# Finding the biaxial strain in the (0001) plane that gives ScGaN2 (R-3m) a chosen Debye temperature

At which biaxial strain in the (0001) plane does the Debye temperature of ScGaN2 (R-3m) come to 667 K, within 2 K? The following runs with PBEsol in Quantum ESPRESSO settle this. Calculations are available only at the following settings: -0.5, 0, +0.5 and +1 %.

We start at 0 % and obtain 655 K. That falls short of the target. To learn which way to move, we run a second calculation at +0.5 % and obtain 641 K. Drawing a straight line through the last two results, we expect the target near -0.43 %. We run the closest available setting, -0.5 %, and get 668 K. The result is within the tolerance, which ends the search.

For reference, all of the runs are collected here in the order they were carried out.

```
strain (%)  elastic Debye temperature (K)
0                                     655
0.5                                   641
-0.5                                  668
```